### Selection of a crystal with a target density from crystals of space group Cm

Among 15 crystals of space group Cm, the one with a density of 5.75 g/cm³, within 0.10 g/cm³, is sought. The density is calculated with r2SCAN+D4 in the unnamed code for one candidate at a time.

Known values of the mean atomic mass for the candidates are collected in the table below.

<table>
<tr><th>candidate</th><th>mean atomic mass (u)</th></tr>
<tr><td>Al2GaTl3TeSe5</td><td>105</td></tr>
<tr><td>ZnGaCuS3</td><td>49</td></tr>
<tr><td>InAlN2</td><td>42</td></tr>
<tr><td>Cd3Hg3Te3Se2S</td><td>126</td></tr>
<tr><td>Al3Tl3TeSe5</td><td>101</td></tr>
<tr><td>Al5Ga3Sb4As4</td><td>71</td></tr>
<tr><td>Ba4Cu2Se3O3</td><td>80</td></tr>
<tr><td>AlIn3O6</td><td>47</td></tr>
<tr><td>In4SbAs3</td><td>101</td></tr>
<tr><td>Zn2AlAgS3O</td><td>47</td></tr>
<tr><td>AgSi2P3</td><td>43</td></tr>
<tr><td>Al2InAsP2</td><td>51</td></tr>
<tr><td>CuAgSi4P6</td><td>39</td></tr>
<tr><td>AlIn3N4</td><td>53</td></tr>
<tr><td>Zn2AlAgSO3</td><td>43</td></tr>
</table>

The choice of candidates is guided by earlier results for crystals of space group Cm, in which a higher mean atomic mass mostly goes with a higher density. For Al2InAsP2, the first candidate, the calculated density is 3.73 g/cm³. This result is below the target, so a crystal with a higher mean atomic mass is taken next: Al2GaTl3TeSe5, whose mean atomic mass is 105 u. It gives 6.01 g/cm³. This result is above the target, so a crystal with a lower mean atomic mass is taken next: Al3Tl3TeSe5, whose mean atomic mass is 101 u. It gives 5.78 g/cm³. The target is met by Al3Tl3TeSe5, with a value of 5.78 g/cm³. The search required three runs.